The task is to find which of 17 crystals of space group P4/mmm has an effective hole mass of 0.333 mₑ, within 0.070 mₑ. The effective hole mass is calculated for one candidate at a time, with PBE in the unnamed code. The table below shows the band gap for each candidate. These values come from earlier calculations.

```json
[
  {"candidate": "Ti2Ge3SnO9", "band gap (eV)": 1.4},
  {"candidate": "LaYSc2O6", "band gap (eV)": 2.6},
  {"candidate": "K2SnPbBr6", "band gap (eV)": 1.0},
  {"candidate": "Ba2NaTlI6", "band gap (eV)": 2.4},
  {"candidate": "Li6BiAs", "band gap (eV)": 0.5},
  {"candidate": "K2SnPbI6", "band gap (eV)": 0.8},
  {"candidate": "TaAlSn2O6", "band gap (eV)": 1.3},
  {"candidate": "La2ScAlO6", "band gap (eV)": 3.0},
  {"candidate": "K2SnPbCl6", "band gap (eV)": 1.4},
  {"candidate": "LuYAl2O6", "band gap (eV)": 3.0},
  {"candidate": "MgHfAl2O6", "band gap (eV)": 2.1},
  {"candidate": "CsLiCdF4", "band gap (eV)": 3.2},
  {"candidate": "Cd2AgCCl", "band gap (eV)": 0.7},
  {"candidate": "La2YSc3O9", "band gap (eV)": 2.6},
  {"candidate": "Ti2SnPbO6", "band gap (eV)": 1.3},
  {"candidate": "BaSrO4", "band gap (eV)": 2.6},
  {"candidate": "NaMg2Ta3O10", "band gap (eV)": 1.5}
]
```

Among crystals of space group P4/mmm, a larger band gap mostly goes with a larger effective hole mass. Earlier results show this. The choice of candidate follows from it.

MgHfAl2O6 is calculated first. Its effective hole mass is 0.956 mₑ. This lies above the target. The search moves to a smaller band gap. The candidate is TaAlSn2O6 (1.3 eV), and it gives 0.374 mₑ. This crystal is the one sought. The search ends.